My aim was a crystal with a maximum zone-centre phonon frequency without LO shift of 884.3 cm⁻¹, within 20.0 cm⁻¹, chosen from 13 crystals of four elements. I calculated each candidate's maximum zone-centre phonon frequency without LO shift in turn with MACE-MPA-0 in MACE. I started from earlier calculations, which provide the mean nearest-neighbour distance of every candidate, as listed below.

```json
[
  {"candidate": "ScNiPtSi2", "structure": "I4mm", "mean nearest-neighbour distance (Å)": 2.43},
  {"candidate": "SrYCo4C4", "structure": "F222", "mean nearest-neighbour distance (Å)": 2.08},
  {"candidate": "TiPd6Si3Ge3", "structure": "P3m1", "mean nearest-neighbour distance (Å)": 2.53},
  {"candidate": "La2MgHfO6", "structure": "R3", "mean nearest-neighbour distance (Å)": 2.14},
  {"candidate": "Bi4TeSeO4", "structure": "Cmmm", "mean nearest-neighbour distance (Å)": 2.55},
  {"candidate": "NbSn2BiO6", "structure": "Amm2", "mean nearest-neighbour distance (Å)": 2.05},
  {"candidate": "Co5Pt3SiGe3", "structure": "P3m1", "mean nearest-neighbour distance (Å)": 2.42},
  {"candidate": "RbTiCuN2", "structure": "P-4m2", "mean nearest-neighbour distance (Å)": 2.21},
  {"candidate": "LaY2GaO6", "structure": "P3m1", "mean nearest-neighbour distance (Å)": 2.24},
  {"candidate": "CaMgNb2P4", "structure": "P4/mmm", "mean nearest-neighbour distance (Å)": 2.61},
  {"candidate": "VCr2AlSe6", "structure": "R3", "mean nearest-neighbour distance (Å)": 2.53},
  {"candidate": "Ca4CSI2", "structure": "C2/m", "mean nearest-neighbour distance (Å)": 2.77},
  {"candidate": "SrTiAl2O6", "structure": "P-3m1", "mean nearest-neighbour distance (Å)": 1.91}
]
```

In earlier results for crystals of four elements, a larger mean nearest-neighbour distance is mostly paired with a lower maximum zone-centre phonon frequency without LO shift. I used that pattern to decide which candidate to try.

I began with Bi4TeSeO4 and got 454.5 cm⁻¹. That is too low, so next comes a crystal with a smaller mean nearest-neighbour distance: NbSn2BiO6, with 2.05 Å. It gives 778.8 cm⁻¹. The value is too low, so the next candidate has a smaller mean nearest-neighbour distance: SrTiAl2O6, at 1.91 Å, giving 894.2 cm⁻¹. So this is the crystal the search was meant to find.